At which strain along [0001] under uniaxial stress does the volume per atom of ScAlIn2O6 (R3) reach 11.18 Å³, within 0.01 Å³? Calculations with PBEsol in VASP answer this. Calculations can be done at -1, 0, +1 and +2 % and at no other setting.

At 0 %, the first run gives 11.23 Å³. It is known that stretching a crystal usually gives it more volume. With the current value too high, the search continues at -1 %, which yields 11.17 Å³. This agrees with 11.18 Å³ to within the tolerance, and the search is complete.